The question addressed here is what biaxial strain in the (10-10) plane gives WMoB4 (R-3m) a density of 9.69 g/cm³, within 0.02 g/cm³. It is answered by a sequence of PBEsol calculations in Quantum ESPRESSO 7.5. Calculations are available only at the following settings: -1.5, -0.75, 0, +0.75 and +1.5 %.

A first calculation at 0 % returns 9.91 g/cm³. So far the result is too high. It is known that stretching a crystal usually lowers its density. The search therefore moves to +1.5 %, which yields 9.69 g/cm³. This is close enough to the target of 9.69 g/cm³ to satisfy the tolerance. The search therefore ends, having required two runs.